### Searching crystals that contain zinc for a target band gap

We searched 14 crystals that contain zinc for one with a band gap of 1.602 eV, within 0.100 eV. Each candidate was calculated in turn with PBE in SIESTA 5.4.2.

The candidates and their mean nearest-neighbour distance, taken from earlier calculations, are given below.

| candidate | mean nearest-neighbour distance (Å) |
|---|---|
| ZnCd5S6 (P31m) | 2.49 |
| Na3LiZn2S4 (Imm2) | 2.52 |
| MgZn2 (C2/c) | 2.77 |
| Mg2Zn3O5 (R3m) | 2.00 |
| ZnAl2 (CdI2 type) | 2.77 |
| Zn7Mo (Fm-3m) | 2.72 |
| ZnCdO2 (P3m1) | 2.05 |
| Mg3ZnO4 (Cmmm) | 2.13 |
| Zn3CdS4 (P3m1) | 2.38 |
| LaZnSbSe (P4/nmm) | 2.88 |
| MgZn3S4 (P-43m) | 2.38 |
| SrZn5 (P6/mmm) | 2.70 |
| HgZnTe2 (P-4m2) | 2.76 |
| Mg4Zn3O7 (R3m) | 2.14 |

The choice of candidates followed a trend from earlier results for crystals that contain zinc. In these, the band gap mostly falls as the mean nearest-neighbour distance rises. The first candidate is Zn3CdS4. Its band gap is 1.727 eV. The result exceeds the target. Na3LiZn2S4, with its larger mean nearest-neighbour distance of 2.52 Å, gives 1.596 eV. It is therefore the crystal we were looking for. The search took two runs.